Volume per atom of Ru4Si3Ge (R3) as a function of biaxial strain in the (11-20) plane

We search for the biaxial strain in the (11-20) plane that brings the volume per atom of Ru4Si3Ge (R3) to 13.619 Å³. The tolerance is 0.030 Å³. All runs use PBEsol in GPAW 26.7.0. The settings available for runs are 0, +1.2, +2.4 and +3.6 %, and no others.

The search begins with a run at 0 %, which gives 13.228 Å³.

The current value is too low. The next setting follows from physics, because stretching a crystal usually gives it more volume. We choose +2.4 %. It yields 13.636 Å³. This falls within the tolerance of the target value, 13.619 Å³. The search ends after two runs.